**Finding the thickness of a film with (10-10) faces at which GaSb (wurtzite) reaches a target minimum direct gap**

Using GPAW with PBE+D3(BJ), runs at several settings were made to find the thickness of a film with (10-10) faces at which the minimum direct gap of GaSb (wurtzite) is 0.62 eV, within 0.02 eV. Before these calculations, the structures of the crystals had been relaxed with a different method, PBEsol. Only the settings 3.7, 7.5, 11.2 and 14.9 Å were available for the runs.

The first run, at 3.7 Å, gives 1.59 eV.

Run one used an end setting and came out too high. That leaves settings on one side only. Next is 7.5 Å, which gives 0.69 eV.

The previous step went the right way without getting far enough, and so the next run at 11.2 Å, further on, gives 0.68 eV.

The last step went in the right direction but not far enough, so the next run was made further on at 14.9 Å, which gives 0.62 eV.

This meets the target of 0.62 eV within the tolerance, which brought the search to an end.